# Effect of biaxial strain in the (10-10) plane on the mean nearest-neighbour distance of AlInSbAs (P3m1)

The question is which biaxial strain in the (10-10) plane brings the mean nearest-neighbour distance of AlInSbAs (P3m1) to 2.561 Å, within 0.001 Å. It is answered with PBEsol in VASP. The data set covers -0.75, 0, +0.75 and +1.5 % and no other settings.

We start at -0.75 %. This gives 2.552 Å. The last value was too low. It is known that stretching a crystal usually moves its atoms apart. The next run therefore uses 0 %, and the result is 2.561 Å. The result is within the tolerance, so no further run is needed.